## Dependence of the density of Mo4SiGe7 (Pm) on biaxial strain in the (001) plane

We sought the biaxial strain in the (001) plane at which the density of Mo4SiGe7 (Pm) reaches 8.073 g/cm³ within 0.009 g/cm³, using r2SCAN calculations in VASP. Calculations are available only at the following settings: -0.5, 0, +0.5 and +1 %.

An initial calculation at +0.5 % yields 8.135 g/cm³. It is known that stretching a crystal usually lowers its density. As the value so far was too high, the search moved to +1 %, where the result was 8.075 g/cm³. The result is within the tolerance, so no further runs were required.